**Selecting from crystals of space group Pmm2 by formation energy**

The aim is to find, among 10 crystals of space group Pmm2, a crystal whose formation energy is −0.563 eV/atom to within 0.100 eV/atom. Candidates are calculated one after another using PBEsol in VASP.

For each candidate, the mean nearest-neighbour distance has already been calculated. These values are as follows.

```
candidate	mean nearest-neighbour distance (Å)
Ti2TaVO8	1.8588
BaCaHf2O6	2.1472
K2NbBiO6	2.1486
Ba2LaInCu2O7	2.1360
Fe2Ni3Pd2Pt	2.5520
GeSn2Pb5	2.8253
ZrTi2CoSi4	2.4455
BaEuCoAgAs2	2.6582
NiRu3	2.5688
Co3RhRu4	2.5421
```

For crystals of space group Pmm2, previous results indicate that the formation energy is mostly higher where the mean nearest-neighbour distance is larger. The choice of candidates is guided accordingly.

The search starts with GeSn2Pb5, and the result is 0.247 eV/atom.

The last value being too high, BaEuCoAgAs2 follows, with a smaller mean nearest-neighbour distance of 2.6582 Å. It returns −0.609 eV/atom.

BaEuCoAgAs2 meets the target with −0.609 eV/atom, after two runs.